Among 11 crystals of three elements, one with a band gap of 1.314 eV (tolerance 0.100 eV) is sought. The band gap is calculated candidate by candidate using G0W0@LDA in ABINIT 10.8.3. These calculations start from structures that had already been relaxed with PBE+D3(BJ). The candidates are listed below with their mean atomic mass, which is already known.

\begin{tabular}{lrr}
\hline
candidate & structure & mean atomic mass (u) \\
\hline
LiAlCl4 & P-4m2 & 29 \\
SnSeS & P3m1 & 77 \\
ZrHfS4 & P-3m1 & 66 \\
Mg2IBr3 & P3m1 & 69 \\
MoTeS & P-3m1 & 85 \\
HfPtS4 & P2/m & 84 \\
ZrPI & P3m1 & 83 \\
MgZrO3 & P4mm & 33 \\
HfPI & P3m1 & 112 \\
MgHgCl4 & P-4m2 & 61 \\
MgGeO3 & P4mm & 29 \\
\hline
\end{tabular}

The choice is guided by earlier results for crystals of three elements: in these, the band gap is mostly smaller where the mean atomic mass is higher.

1. MgHgCl4 is tried first and gives 4.169 eV.
2. Since this lies above the target, the next candidate is MoTeS, with a higher mean atomic mass of 85 u. It gives 0.574 eV.
3. As the result is too low, the search moves to a lower mean atomic mass, choosing Mg2IBr3 (69 u). This gives 4.709 eV.
4. The last two results, joined by a straight line, reach the target at a mean atomic mass of approximately 82 u. The next candidate is therefore ZrPI (83 u), giving 2.089 eV.
5. Drawing a straight line through the two latest results gives a mean atomic mass of about 87 u. HfPtS4, with 84 u, is the nearest of those remaining and gives 1.267 eV.

This crystal is therefore the one that was looked for, and no further candidates need checking.